The aim is to determine the strain along [1-100] under uniaxial stress for which NbReSe2S2 (P-6m2) attains a volume per atom of 19.99 Å³, within a tolerance of 0.02 Å³. The calculations are carried out in GPAW 26.7.0 with r2SCAN+D3(BJ). Calculations are available only at the following settings: -2, -1, 0, +1 and +2 %.

The first run, at -2 %, gives 19.68 Å³.
So far the result is too low. It is known that stretching a crystal usually gives it more volume. The search therefore moves to -1 %, which yields 19.75 Å³.
Linear estimation from the two latest results suggests a setting of about +2.4 %. The nearest one available, +2 %, returns 19.98 Å³.
The deviation from the target is within the tolerance, and the search stops here.